Adjusting the strain along [001] under uniaxial stress to set the density of Al4Sb2AsP (Cm)

Calculations with PBEsol in SIESTA were made to find at which strain along [001] under uniaxial stress the density of Al4Sb2AsP (Cm) would come to 3.734 g/cm³, with a tolerance of 0.005 g/cm³. No settings other than -3, -1.5, 0, +1.5 and +3 % could be used for the runs.

The first run, at +1.5 %, gave 3.710 g/cm³.

The value obtained so far was too low. Since stretching a crystal usually lowers its density, the next run used -1.5 %, which gave 3.763 g/cm³.

The last two runs, joined by a straight line, pointed to about +0.1 %. The next run was therefore made at 0 %, the nearest setting available, and gave 3.736 g/cm³.

This lay within the tolerance of the target, and the search ended there after three runs.